Screening crystals that contain boron for a given quasiparticle mass enhancement

The question here is which of 9 crystals that contain boron has a quasiparticle mass enhancement of 1.04, within 0.02. The quasiparticle mass enhancement was calculated with PBEsol+DMFT in w2dynamics 1.1.5 on the bands of Quantum ESPRESSO 7.5, for one candidate at a time. We did not relax the structures again. They had already been relaxed with r2SCAN. The DMFT results are for the paramagnetic state at 600 K.

For each candidate, the maximum lasting d-shell moment is already known from earlier calculations, as listed below.

```json
[
  {"candidate": "NbMoB4 (P6/mmm)", "max. lasting moment of a d shell (μB)": 0.14},
  {"candidate": "Pd2B (I4/mcm)", "max. lasting moment of a d shell (μB)": 0.01},
  {"candidate": "NiB (Cmcm)", "max. lasting moment of a d shell (μB)": 0.03},
  {"candidate": "TaV3B4 (Imm2)", "max. lasting moment of a d shell (μB)": 0.07},
  {"candidate": "TaNb3B4 (Pm-3m)", "max. lasting moment of a d shell (μB)": 0.00},
  {"candidate": "VWB4 (Pmmm)", "max. lasting moment of a d shell (μB)": 0.27},
  {"candidate": "Mn2B (I4/mcm)", "max. lasting moment of a d shell (μB)": 0.34},
  {"candidate": "MnB2 (R-3m)", "max. lasting moment of a d shell (μB)": 0.42},
  {"candidate": "CrB3 (R-3m)", "max. lasting moment of a d shell (μB)": 0.09}
]
```

The choice is guided by earlier results for crystals that contain boron: those with a larger maximum lasting d-shell moment mostly also have a larger quasiparticle mass enhancement. A first calculation for VWB4 gives 1.19. The value lies above the target. A crystal with a smaller maximum lasting d-shell moment is therefore next: NbMoB4, whose maximum lasting d-shell moment is 0.14 μB. It gives 1.09. The linear estimate based on the last two results is a maximum lasting d-shell moment of about 0.07 μB. We therefore calculated TaV3B4, whose maximum lasting d-shell moment of 0.07 μB is the closest among those left, and obtained 1.16. The rule of thumb fails for TaV3B4, whose result lies further from the target. The maximum lasting d-shell moment alone does not determine the outcome, so we proceed with further candidates. Since the result is too high, we moved to a smaller maximum lasting d-shell moment and calculated Pd2B (0.01 μB), obtaining 1.04. This crystal satisfies the target of 1.04, which ends the search.